The biaxial strain in the (100) plane is sought at which CuAuPdSn (Pmm2) has a mean nearest-neighbour distance of 2.7035 Å, within 0.0030 Å, using calculations with PBEsol in GPAW. Runs could be performed at -3.6, -2.4, -1.2 and 0 % and at no other settings.

A first calculation at 0 % gives 2.7453 Å. The value so far is too high. Since stretching a crystal usually moves its atoms apart, the next setting is -1.2 %, which gives 2.7251 Å. A straight line through the last two runs reaches the target at about -2.5 %. The nearest available setting, -2.4 %, gives 2.7036 Å. This lies within the tolerance, and the search ends after three runs.